# Finding the biaxial strain in the (0001) plane that gives Se (P3_121) the mean nearest-neighbour distance I want

The question is at which biaxial strain in the (0001) plane the mean nearest-neighbour distance of Se (P3_121) reaches 2.450 Å, within 0.001 Å, and PBE+D3(BJ) calculations in VASP 6.6.1 are used to find it. The choice is restricted to -2.4, -1.2, 0, +1.2 and +2.4 %, since those are the only settings at which runs can be made.

A first calculation at 0 % comes out at 2.445 Å.

The result lies below the target, and a second run at −1.2 % is needed to see which way the value moves. It comes out at 2.451 Å.

That is within the tolerance of the target, so the search stops here.

Between the runs, an interpolation puts the exact value of 2.450 Å at roughly −1.00 %.